Finding a crystal with a chosen Young's modulus among crystals of space group Fm-3m

The question is which of 10 crystals of space group Fm-3m has a Young's modulus of 302.11 GPa, within 9.00 GPa. The Young's modulus is calculated for one candidate at a time with PET-OMat-S in UPET.

The following table shows the mean nearest-neighbour distance for each candidate. The values come from earlier calculations.

```
candidate  mean nearest-neighbour distance (Å)
WMoO6                                    1.911
Na3Au                                    3.195
Cu6Br3N                                  2.228
CoWPb2O6                                 2.146
Li3Cd                                    2.873
CoNi6Pt                                  2.534
RbKCu2F6                                 2.224
Pt7Sb                                    2.842
Na2NiF6                                  1.996
VAu7                                     2.927
```

The choice of candidate follows a rule for crystals of space group Fm-3m. In earlier results, a larger mean nearest-neighbour distance mostly came with a lower Young's modulus. The first candidate is CoWPb2O6. Its Young's modulus comes out as 128.72 GPa. The value is too low. The search moves to a smaller mean nearest-neighbour distance. For WMoO6, with 1.911 Å, the result is 297.21 GPa. This crystal meets the target of 302.11 GPa. The search ends here.